A Young's modulus of 73.9 GPa, within 5.0 GPa, was sought among 11 crystals that contain gallium by calculating one candidate at a time with PET-OMat-S in UPET. The candidates are listed below together with their volume per atom, as determined in earlier calculations.

| candidate | structure | volume per atom (Å³) |
|---|---|---|
| AlGaNiPd | P4mm | 13.498 |
| Al3Ga2As2N3 | Cm | 14.978 |
| GaAlN2 | P-4m2 | 11.190 |
| AlGa2Co2 | P-3m1 | 13.758 |
| GaIn7Sb7As | Cm | 34.748 |
| Ga3SbPN | Imm2 | 19.987 |
| Al3Ga2In3PN7 | Cm | 13.858 |
| Al2GaSb3 | I-4m2 | 30.169 |
| Ga2InSbN2 | Imm2 | 17.763 |
| Mn2GaCoN | P4/mmm | 10.752 |
| Sc3GaC | Pm-3m | 18.032 |

In the search, use was made of the tendency, seen in earlier results for crystals that contain gallium, of a larger volume per atom to go mostly with a lower Young's modulus.

First, Mn2GaCoN was calculated, yielding a Young's modulus of 202.8 GPa.

As the value exceeded the target, Al2GaSb3, whose volume per atom is larger at 30.169 Å³, was calculated next and gave 71.8 GPa.

This crystal was therefore identified as the one sought, after two runs.